## Screening crystals of 5 elements for a given band gap

The task is to find, among 11 crystals of 5 elements, one with a band gap within 0.10 eV of 2.29 eV. Each candidate requires a separate PBE calculation in the unnamed code.

Earlier calculations give the following values of formation energy for the candidates.

| candidate | formation energy (eV/atom) |
|---|---|
| Al8Ni2CuAgPt4 (Imm2) | -0.67 |
| YScTaNbO8 (P2) | -3.15 |
| LaDyRu6B3C (P-6m2) | -0.33 |
| HfTiGaCuO6 (R3) | -2.31 |
| BaLiBiTeO6 (F-43m) | -1.58 |
| Ba2SrZr2SnO9 (Cmmm) | -2.91 |
| Ba2ZnCdSe2O2 (Pm) | -1.58 |
| BaSrRuPbO6 (I-4) | -1.73 |
| Ba4Zr2HfPbO12 (I4/mmm) | -2.89 |
| AlIn6BP6N2 (Imm2) | -0.10 |
| GaAuGeTe3Se (P1) | -0.20 |

In earlier results for crystals of 5 elements, the band gap mostly falls as the formation energy rises: a higher formation energy goes with a smaller band gap. The candidates are chosen accordingly.

Run 1: BaSrRuPbO6, 0.00 eV. Since the value lies below the target, YScTaNbO8 is chosen for its lower formation energy of -3.15 eV/atom. It yields 3.72 eV. Too high. Next: HfTiGaCuO6, with a higher formation energy (-2.31 eV/atom). Result: 1.06 eV. A linear estimate gives about -2.70 eV/atom for the formation energy required. Among the candidates not yet calculated, Ba4Zr2HfPbO12 is closest at -2.89 eV/atom. Its result is 2.31 eV. This crystal is the one sought, and the search ends after four runs.